Calculations with r2SCAN+D3(BJ)-ATM in the unnamed plane-wave code determine the lattice parameter b of 8 crystals of space group C222 that contain oxygen, one at a time, until one comes to 10.2285 Å, within 0.0800 Å. Known values of the mean atomic mass for all candidates are given below.

| candidate | mean atomic mass (u) |
|---|---|
| HfSn3O8 | 55.22 |
| Ge2CO6 | 28.14 |
| Si2CO6 | 18.24 |
| Ti3SnO8 | 32.53 |
| TiSn3O8 | 44.33 |
| Zr3HfO8 | 48.35 |
| HfTi3O8 | 37.51 |
| Sn2CO6 | 38.38 |

The choice among crystals of space group C222 that contain oxygen is guided by earlier results. Within crystals of space group C222 that contain oxygen, a higher mean atomic mass mostly comes with a larger lattice parameter b.

For Ge2CO6, the first candidate, the lattice parameter b comes out as 8.4708 Å. Since the value is below the target, Zr3HfO8 is chosen for its higher mean atomic mass of 48.35 u. Its result is 10.6336 Å. By a straight line through the two latest results, the target lies near a mean atomic mass of 44.56 u. The nearest remaining candidate is TiSn3O8, with 44.33 u, which gives 10.1766 Å. This crystal satisfies the target, and no further candidates are needed.